## Memo: share of Zn replaced by Ca needed to reach a target formation energy for Hf4Zn3SnO12 (Im-3)

Question: at which share of Zn replaced by Ca does the formation energy of Hf4Zn3SnO12 (Im-3) reach -3.05 eV/atom, within 0.03 eV/atom? Calculations with PBEsol in Quantum ESPRESSO 7.5 are used to answer it. Runs are available only at 0, 33.3, 66.7 and 100 %.

First, at 100 %: -3.24 eV/atom. Too low at the extreme setting means every candidate left lies on one side of it. The next run uses 33.3 % and returns -2.83 eV/atom. From the last two points, a linear estimate places the target at about 69 %. The run at 66.7 %, the closest setting, returns -3.04 eV/atom. Since this is within tolerance, the search ends after three runs.

For reference, the runs are tabulated here in the sequence in which they were carried out.

```
share replaced (%)  formation energy (eV/atom)
100                                      -3.24
33.3                                     -2.83
66.7                                     -3.04
```